Using PBEsol in VASP, we calculate the volume per atom of 14 crystals of 5 elements one by one until we find a value within 0.600 Å³ of 26.822 Å³.

For each candidate the mean atomic mass is known in advance. The values are as follows.

```
candidate	structure	mean atomic mass (u)
Mg3ZnCd2Se3S3	P31m	58.02
ZnInCdCuS4	I-4	60.55
BaSrHfSnO6	I-4	61.81
Ca2Si2As2PBr3	Cm	55.69
Ti4NbRuC3N3	Pm	38.62
AlInB4P3N3	Cm	26.67
AlInCu2Sn2O8	C2/m	45.31
MgZnCd2TeS3	Pm	67.29
Ga3InSbAs2P	Pmm2	78.32
Cd2Sn2TeSe2S	Pmm2	97.48
CsRbNaScF6	P4/nmm	40.03
Al7Ga2InSb6As4	Pm	73.67
Al2AsCNO	R-3m	28.48
CsKAgSbCl6	F-43m	61.43
```

In earlier results for crystals of 5 elements, candidates with a higher mean atomic mass mostly showed a larger volume per atom. That trend guides the selection here. Starting with AlInB4P3N3, we obtain 11.064 Å³. Since the value is too low, the next choice is Al7Ga2InSb6As4, whose mean atomic mass of 73.67 u is higher. It yields 27.051 Å³. That meets the requirement, and this crystal is the one the search was after. The search took two runs.